Problem: at which strain along [100] under uniaxial stress does the uniaxial stress of Si2GeSn (Cm) reach 0.605 GPa, within 0.060 GPa? I answer this with GFN1-xTB calculations in tblite 0.8.0. I can only carry out calculations at -1, -0.5, +0.5 and +1 % and at no other setting.

My first calculation is at −1 %, and the result is −0.614 GPa. So far the value is too low. From physics, more stretching needs more tensile stress. I therefore continue with −0.5 %, and the result is −0.304 GPa. From the last two points, a straight line gives roughly +0.97 %. The closest setting I can use is +1 %, and it gives 0.630 GPa. With this I have met the target of 0.605 GPa after three runs.